Which of these 10 films that contain lead has a minimum direct gap of 2.267 eV, to within 0.100 eV? To find out, we calculate the minimum direct gap for one candidate at a time, using r2SCAN in VASP.

The following table gives one value per candidate: its mean nearest-neighbour distance, as found in earlier calculations.

| candidate | crystal structure | film | mean nearest-neighbour distance (Å) |
|---|---|---|---|
| CdPbSe2(10-10) | P6_3mc | 3.7 Å | 2.66 |
| Sn2Pb3S5(010) | C2/m | 11.7 Å | 2.63 |
| PbSbAsO6(11-20) | P312 | 10.4 Å | 1.90 |
| SnPb4Te5(11-20) | R-3m | 4.5 Å | 3.02 |
| PbClF(11-20) | P6_3/mmc | 4.3 Å | 2.45 |
| MgPbSeS(11-20) | P-6m2 | 9.9 Å | 2.66 |
| SnPb4Te3S2(11-20) | R-3m | 4.4 Å | 2.85 |
| ZnPbS2(11-20) | R3m | 7.8 Å | 2.40 |
| PbF2(001) | Pnma | 11.5 Å | 2.38 |
| CdPbSeS(11-20) | P3m1 | 4.1 Å | 2.70 |

Among films that contain lead, a larger mean nearest-neighbour distance mostly goes together with a smaller minimum direct gap, as earlier results show. This gives us a useful hint for choosing the next candidate. We start with PbSbAsO6(11-20), whose minimum direct gap comes out as 3.083 eV. The result is above the target. Moving to a larger mean nearest-neighbour distance leads to PbF2(001), whose mean nearest-neighbour distance is 2.38 Å. The calculation gives 5.135 eV. Here the rule of thumb fails: PbF2(001) takes us away from the target. The mean nearest-neighbour distance is a useful guide, but not the only thing that counts. We go on to the next step. Since the value exceeds the target, the next candidate should have a larger mean nearest-neighbour distance. The calculation for SnPb4Te5(11-20), whose mean nearest-neighbour distance is 3.02 Å, gives 1.316 eV. From a straight line through the two most recent results, we aim for a mean nearest-neighbour distance of about 2.86 Å. The nearest candidate left is SnPb4Te3S2(11-20), at 2.85 Å, and the calculation gives 1.564 eV. A linear estimate from the last two results suggests a mean nearest-neighbour distance of about 2.37 Å. Among the crystals still left, ZnPbS2(11-20) is nearest, at 2.40 Å. Its result is 2.256 eV. This lies close enough to 2.267 eV, so the search ends with this crystal after five runs.